Among 13 crystals that contain indium, which has an elastic constant C44 of 107.0 GPa, within 4.0 GPa? We calculate the elastic constant C44 for one candidate after another with PET-OMAD-S in UPET.

For each candidate, the formation energy from earlier calculations is:

```
candidate,formation energy (eV/atom)
GaIn2As3 (P3m1),-0.21
ScAl2InN4 (R3m),-1.06
GaInB2N4 (I-4),-0.55
Ga4In3Sb2As5 (R3m),-0.17
AlGa3InN5 (R3m),-0.61
In6PN5 (P31m),0.01
InAuSb2 (P3m1),0.12
Ga2In2Sb3P (R3m),-0.07
InCuAgPd (P3m1),0.00
InAgSn (P3m1),0.02
In3CuSb2Se2 (P-4m2),-0.20
ScTaInC (P6_3mc),-0.62
Na2LiInP2 (P-4m2),-0.48
```

Earlier results for crystals that contain indium show that those with a higher formation energy mostly have a lower elastic constant C44. This guides the choice of the next candidate.

For Ga2In2Sb3P, the first candidate, the calculation gives 19.2 GPa. The result is below target, so a lower formation energy is called for. AlGa3InN5 has −0.61 eV/atom and comes out at 72.4 GPa. The line through the two most recent results reaches the target near a formation energy of −0.96 eV/atom. We take ScAl2InN4 (−1.06 eV/atom) and obtain 109.6 GPa. The condition is satisfied, and the search is complete after three runs.